# Crystals that contain indium screened for volume per atom

The target is a volume per atom of 11.2 Å³, within 0.8 Å³. The candidates are 13 crystals that contain indium. They are calculated one after the other with PBEsol in VASP. For guidance, here is the known mean atomic mass of each candidate:

<table>
<tr><th>candidate</th><th>structure</th><th>mean atomic mass (u)</th></tr>
<tr><td>AlInSn4P2</td><td>P-6m2</td><td>84.82</td></tr>
<tr><td>InPt</td><td>CsCl type</td><td>154.95</td></tr>
<tr><td>Ga4InN5</td><td>Immm</td><td>46.37</td></tr>
<tr><td>YInMoSnS8</td><td>I-4m2</td><td>56.24</td></tr>
<tr><td>InFeO3</td><td>R32</td><td>43.73</td></tr>
<tr><td>Cs2InBiBr6</td><td>Fm-3m</td><td>106.90</td></tr>
<tr><td>GaIn2N3</td><td>Cmc2_1</td><td>56.90</td></tr>
<tr><td>Ga2In4SbAs5</td><td>C2</td><td>91.26</td></tr>
<tr><td>AlGa2InSb4</td><td>Pmm2</td><td>96.04</td></tr>
<tr><td>InAgO2</td><td>R-3m</td><td>63.67</td></tr>
<tr><td>GaIn3Sb3N</td><td>Pmm2</td><td>99.18</td></tr>
<tr><td>Sc3AlIn2N6</td><td>C2/m</td><td>39.63</td></tr>
<tr><td>Sr2In3As3</td><td>P4mm</td><td>93.06</td></tr>
</table>

We rely on a trend seen in crystals that contain indium. There, the volume per atom is mostly larger when the mean atomic mass is higher. The trend applies only to crystals that contain indium.

The search begins with Ga2In4SbAs5. The result is 27.3 Å³. Too high. Next comes Sc3AlIn2N6, whose mean atomic mass is lower at 39.63 u. Its result is 11.2 Å³. The result matches the target within the tolerance. The search ends with this crystal after two runs.